The question here is at which biaxial strain in the (001) plane the in-plane stress of Sr2TiNbO6 (I4/m) reaches -9.352 GPa, within 0.900 GPa. I answered it with MACE-MPA-0 calculations in MACE. I could run the calculations only at the following settings: -3, -1.5, +1.5 and +3 %.

At +3 %, the first calculation yielded 8.079 GPa. It is known that more stretching needs more tensile stress. Because the current value was too high, this pointed to +1.5 % as the next setting, and the run there gave 4.189 GPa.

A straight line through the last two runs reaches the target at about -3.7 %. The nearest available setting is -3 %, and it gave -9.560 GPa. With this value inside the tolerance, I ended the search, having made three runs.